# Zr4V4ReW3 (C2/m): search over strain along [100] under uniaxial stress for a target density

Aim of this series: the strain along [100] under uniaxial stress giving Zr4V4ReW3 (C2/m) a density of 10.264 g/cm³ within 0.005 g/cm³, found from runs with PET-OMat-S in UPET 0.3.1. Settings available for the runs: -2, -1, 0, +1 and +2 %. Nothing in between could be run.

The first run, at −1 %, gave 10.337 g/cm³. So far the result was too high. It is known that stretching a crystal usually lowers its density. On that basis +1 % was chosen next. It gave 10.290 g/cm³. Fitting a straight line to the last two runs gave about +2.1 %. The closest setting on hand, +2 %, was run next and gave 10.266 g/cm³. This result was close enough to the target of 10.264 g/cm³, within the tolerance, and the search was finished.

The table below records every run, in the order in which it was carried out.

```json
[
  {"strain (%)": -1, "density (g/cm³)": 10.337},
  {"strain (%)": 1, "density (g/cm³)": 10.290},
  {"strain (%)": 2, "density (g/cm³)": 10.266}
]
```